# Which biaxial strain in the (100) plane gives Hf2GeO6 (C222) the volume per atom we want

What biaxial strain in the (100) plane puts the volume per atom of Hf2GeO6 (C222) at 22.25 Å³? Within 0.01 Å³ is good enough. We try settings one by one with PBE in VASP. The choices are 0, +0.5, +1 and +1.5 %. Those are the only settings we can run.

The first run is at 0 %, and it gives 22.18 Å³. So far the value is too low. We know that stretching a crystal usually gives it more volume. So the next setting is +1 %. It gives 22.32 Å³. The straight line through the last two results reaches the target near +0.50 %. So next is +0.5 %, the closest we have. That gives 22.25 Å³. This one is within the tolerance. So we are finished. It took three runs.